# Which of the crystals that contain bismuth has the wanted effective electron mass

This entry searches 17 crystals that contain bismuth for one whose effective electron mass is 0.96 mₑ to within 0.04 mₑ. Candidates are calculated one after another with r2SCAN+rVV10, using VASP 6.6.1. Before these calculations, each structure was relaxed with r2SCAN. The following table gives, for each candidate, the band gap obtained in earlier calculations.

\begin{tabular}{lrr}
\hline
candidate & structure & band gap (eV) \\
\hline
NaLiBi2Te4 & I-4m2 & 0.553 \\
LaAl2BiO6 & P4/mmm & 3.437 \\
LiBiTe2 & I4\_1/amd & 0.452 \\
TaAl2BiO8 & P2 & 2.044 \\
TaSn2BiO6 & R-3 & 2.159 \\
NaHf2BiO6 & R3 & 3.681 \\
LaAl2BiO6 & Imm2 & 3.806 \\
Bi2TeO6 & Cmce & 1.996 \\
NaBiTe2 & I4\_1/amd & 0.562 \\
La2AlBiO6 & C2/m & 2.725 \\
NaTi2BiO6 & R3 & 3.106 \\
LaAl2BiO6 & P4\_2/mcm & 3.339 \\
BiSbTe2S & Cm & 0.710 \\
NaZr2BiO6 & R3 & 3.658 \\
AlBiO3 & P6\_3/mmc & 1.702 \\
LaAl2BiO6 & P4/nbm & 3.382 \\
Bi2Sb2Te4SeS & Cm & 0.654 \\
\hline
\end{tabular}

The choice is guided by earlier results for crystals that contain bismuth, in which the band gap and the effective electron mass mostly rise together.

Starting with NaTi2BiO6, the calculation gives 1.51 mₑ.

The value is too high, which points to a smaller band gap. The next choice, AlBiO3 at 1.702 eV, yields 0.28 mₑ.

Following a straight line through the last two results, the target should lie at a band gap of about 2.478 eV. The nearest candidate still available is La2AlBiO6, with 2.725 eV, and it gives 1.10 mₑ.

By a linear estimate from the last two results, the target corresponds to a band gap near 2.550 eV. The closest remaining candidate is TaSn2BiO6 (2.159 eV), which yields 0.98 mₑ.

This meets the target of 0.96 mₑ within the tolerance, so this crystal is the match, after four runs.